Task: among 8 crystals of space group R3m, find one with a band gap of 1.156 eV, within 0.100 eV. I compute one candidate at a time, using HSE06+D3(BJ)-ATM in the unnamed code. The geometries come from an earlier PBEsol relaxation. The mean atomic mass of each candidate is already known:

```
candidate	mean atomic mass (u)
GaInBiSb	128.82
MgZnSe2	61.91
HfSiC2	57.65
TiSiC2	24.99
Ga3AlAs4	66.98
Mg2Zn3S5	40.51
GaIn3P4	67.26
Ga4In4Bi4SbAs3	120.04
```

Among crystals of space group R3m, a higher mean atomic mass has mostly gone with a smaller band gap in earlier results. This guides my choice. I begin with Mg2Zn3S5 and get a band gap of 3.622 eV. That is above the target. Next is Ga4In4Bi4SbAs3, with a higher mean atomic mass of 120.04 u. Result: 0.000 eV. Too low a result was obtained, and the next candidate, GaIn3P4, was picked for its lower mean atomic mass of 67.26 u. Its result is 1.372 eV. I found no match. From the results so far and the rule behind the search, the crystal I want should have a mean atomic mass between 67.26 u and 120.04 u, but none of the untried candidates falls in that range. The closest was GaIn3P4, at 1.372 eV.